Volume per atom of SrAg2 (Imma) as a function of biaxial strain in the (001) plane

At which biaxial strain in the (001) plane does SrAg2 (Imma) reach a volume per atom of 25.94 Å³, within 0.04 Å³? This is determined by calculations with PBE in SIESTA. No runs are provided outside the set 0, +1, +2 and +3 %.

The first run, at 0 %, gives 25.70 Å³.
+1 % is chosen next. The value so far is too low, and stretching a crystal usually gives it more volume. The run with +1 % gives 25.95 Å³.
This is within the tolerance, and the search ends.
Interpolation between runs places exactly 25.94 Å³ at about +0.96 %.